**Choosing the share of As replaced by P that gives Al4GaAs5 (I-4) a target mean nearest-neighbour distance**

The share of As replaced by P is varied until the mean nearest-neighbour distance of Al4GaAs5 (I-4) lies within 0.004 Å of 2.353 Å. The mean nearest-neighbour distance is obtained with SevenNet-l3i5+D3(BJ) in SevenNet 0.13.0. Only the settings 0, 20, 60, 80 and 100 % are available for calculation.

The search starts at 20 %, which gives 2.407 Å. The value is too high. The direction is not yet known, so a further run is made at 0 %. It yields 2.456 Å. A linear estimate gives about 42 %. The nearest setting that can be used is 60 %. It gives 2.372 Å. Drawing a straight line through the last two runs gives about 74 %. At 80 %, the nearest available setting, the result is 2.364 Å. The change was in the right direction but too small. A run further on, at 100 %, gives 2.355 Å. The target is met within the tolerance. The search ends with this run.